Runs with PBEsol in Elk are used to find the biaxial strain in the (110) plane at which the Fermi velocity of Cu (fcc) equals 10.786 ×10⁵ m/s within 0.009 ×10⁵ m/s. Before these calculations, the crystal structures had been relaxed with PBE. Calculations are available only at the following settings: -3, -1.5, 0, +1.5 and +3 %.

The first run, at 0 %, gives 10.697 ×10⁵ m/s. The result falls short of the target. A second run at +3 %, needed to find the direction, yields 10.599 ×10⁵ m/s.

A straight line through the last two runs reaches the target at about -2.7 %. The nearest available setting is -3 %, which gives 10.780 ×10⁵ m/s. Here the result meets the tolerance, and the search ends.